Among 15 crystals that contain tellurium, I searched for one whose density is 5.685 g/cm³ to within 0.100 g/cm³. Each candidate was calculated separately with PBEsol in GPAW 26.7.0.

I list the candidates with their mean atomic mass, which was available before the search.

```
candidate     structure  mean atomic mass (u)
NaGaTe2          I4/mcm                  87.0
AlGaTeS2           Imm2                  57.7
Sc2GeTe2Se2        Imm2                  82.2
In3BiTe4Se2        Imm2                 122.2
CdSn3Pb2Te6      P4/mmm                 137.4
CeTe          CsCl type                 133.9
CdTe              I-4m2                 120.0
NbBi2Te3          P-3m1                 148.9
Te3Se             Im-3m                 115.4
BaSrTe4O12         Amm2                  51.5
TeSe5                C2                  87.1
KInTe2           I4/mcm                 102.3
Nb3Cu2TeS6         Amm2                  60.5
Zn2HgTe3     I2_12_12_1                 119.0
K2HgSnTe4         I-42m                 113.5
```

To choose among the candidates, I rely on earlier results for crystals that contain tellurium, which show that those with a higher mean atomic mass mostly have a higher density.

I started with In3BiTe4Se2 and obtained 7.157 g/cm³. Since the value exceeds the target, I took NaGaTe2, whose mean atomic mass is lower at 87.0 u. The result was 5.230 g/cm³. Linear estimate: mean atomic mass of about 95.3 u. Nearest remaining candidate: KInTe2, 102.3 u. Result: 5.143 g/cm³. The result for KInTe2 moved away from the target, against the rule of thumb, so mean atomic mass alone does not settle the matter. I continued the search. Since the value falls short of the target, I took Te3Se, whose mean atomic mass is higher at 115.4 u. The result was 6.707 g/cm³. The two latest results, joined by a straight line, point to a mean atomic mass of roughly 106.8 u. I chose K2HgSnTe4, whose mean atomic mass of 113.5 u is closest, and got 5.719 g/cm³. That matches the target of 5.685 g/cm³ within the tolerance, so this is the crystal I was after.